Which of 13 crystals of three elements has a band gap of 4.0 eV within 0.2 eV? To answer this, the band gap was calculated candidate by candidate using PBEsol in ABINIT.

For all candidates, the mean atomic mass is already known and is given in the following table.

| candidate | structure | mean atomic mass (u) |
|---|---|---|
| Ga4SbP3 | P-43m | 62 |
| PtTeSe | P3m1 | 134 |
| Al2NiCu | R3m | 44 |
| Al2PbO4 | Ama2 | 46 |
| In3BN4 | R-3m | 51 |
| CaZrO3 | cubic perovskite | 36 |
| ZnCdTe2 | P3m1 | 108 |
| Al5SbP4 | I-4 | 38 |
| In2AsN | P-4m2 | 80 |
| NaFeAs | P4/nmm | 51 |
| LiNbO3 | C2/m | 30 |
| ZnGeN2 | R-3m | 42 |
| Ga2Si2O7 | C2/c | 28 |

Within crystals of three elements, earlier results link a higher mean atomic mass to a smaller band gap in most cases. The candidates were chosen on this basis. For PtTeSe, the first candidate, the calculated band gap is 0.0 eV. This is below the target, so a crystal with a lower mean atomic mass was chosen next: In3BN4, whose mean atomic mass is 51 u. It gives 0.3 eV. Since the value falls short of the target, Ga2Si2O7 was taken next because of its lower mean atomic mass of 28 u. The result is 3.9 eV. This crystal is the one sought, and the search ends after three runs.